Locating a prescribed density within a set of crystals of space group P4/mmm

The question is which of 9 crystals of space group P4/mmm has a density of 9.69 g/cm³, to within 0.30 g/cm³. Candidates are calculated one after the other with PBE in VASP. The candidates and their known mean atomic masses are listed below.

```
candidate  mean atomic mass (u)
Li2MgSb                   39.99
MnZnPb2O4                 74.84
ScGaN2                    35.67
TaNbB2                    73.87
TlPt5As                  179.24
InPd2Sb                  112.36
TiAl2PbO6                 40.50
BaTi3O6                   37.69
LiAgCl2                   46.43
```

For crystals of space group P4/mmm, those with a higher mean atomic mass have mostly shown a higher density in earlier results. The choice of the next candidate follows this pattern. MnZnPb2O4 is calculated first. The result is 7.92 g/cm³. Too low a value calls for a higher mean atomic mass. The candidate InPd2Sb, with 112.36 u, is calculated next and gives 9.82 g/cm³. It meets the target of 9.69 g/cm³ within the tolerance. The search ends after two runs.